At which strain along [001] under uniaxial stress does the volume per atom of Ni2SiGe (Pmm2) reach 12.40 Å³, within 0.01 Å³? Calculations with MACE-MPA-0 in MACE 0.3.16 answer this. Calculations can only be carried out at the following settings: 0, +0.8, +1.6 and +2.4 %.

A first run is made at 0 %, and it gives 12.37 Å³. The value so far is too low. Since stretching a crystal usually gives it more volume, the next setting to try is +0.8 %, which gives 12.40 Å³. This is within the tolerance of the target, so the search ends here.